To find the biaxial strain in the (001) plane at which AlCuAgPt (Pmmm) has an in-plane stress of -1.95 GPa, within 0.40 GPa, a series of r2SCAN calculations was run in VASP. Runs can be performed at -1.6, -0.8, +0.8 and +1.6 %, and at no settings in between.

At +0.8 %, the first calculation gives a value of 1.81 GPa. At this point the result is too high. It is known that more stretching needs more tensile stress. This points the search toward -0.8 %, where the value is -2.13 GPa. That value is close enough to the target of -1.95 GPa, and no further runs are needed.